The question is at which biaxial strain in the (010) plane the band gap of WPb3BrClO5 (Cmcm) reaches 2.36 eV, within 0.01 eV. Calculations with PBE in CP2K answer it. All structures were first relaxed with r2SCAN and then used for these calculations. Calculations are available only at -3, -2, -1 and 0 %, so the answer must be chosen from these settings.

The first run, at 0 %, gives 2.42 eV. The value from the first run, made at a limiting setting, exceeds the target. The search therefore continues on the only side left, where −2 % gives 2.29 eV. The last two points, joined by a straight line, meet the target at roughly −0.9 %. The closest available setting is −1 %, with a result of 2.36 eV. The target of 2.36 eV is thereby reached within the tolerance, after three runs in total.